My goal was a mean nearest-neighbour distance of 2.554 Å for Ga4InSb3As2 (I-4m2), within 0.001 Å, by adjusting the biaxial strain in the (001) plane. I did the calculations in UPET 0.3.1 at the PET-OMAD-S+D3(BJ) level. Runs are possible only at 0, +0.8, +1.6 and +2.4 %.

I started at 0 % and got 2.541 Å. The last result was too low, and since stretching a crystal usually moves its atoms apart, +1.6 % was the sensible next setting. That run gave 2.554 Å. This is close enough to 2.554 Å, and the search ended with that run.